### Finding the pressure that gives ZrO2 (fluorite) the mean nearest-neighbour distance I want

The aim is to locate the pressure for which the mean nearest-neighbour distance of ZrO2 (fluorite) comes to 2.1908 Å within 0.0010 Å, using PBE in GPAW. Keep in mind that the available settings are limited to 0, 2.5, 5, 7.5 and 10 GPa.

Starting at 2.5 GPa, the calculation yields 2.2017 Å. Because pressure usually brings the atoms closer together, a result that is too high points toward 5 GPa. Running that setting gives 2.1944 Å. The change was in the right direction, though not enough of it, so the next run continues to 10 GPa. The result is 2.1809 Å. A linear estimate from the last two results points to roughly 6.3 GPa. Running at 7.5 GPa, the nearest setting to that, gives 2.1875 Å. No available setting hits the target. The neighbouring settings 5 GPa and 7.5 GPa bracket 2.1908 Å, yet both miss it by more than the tolerance, with 7.5 GPa coming closest at 2.1875 Å. Interpolating linearly between them puts the target at roughly 6.3 GPa.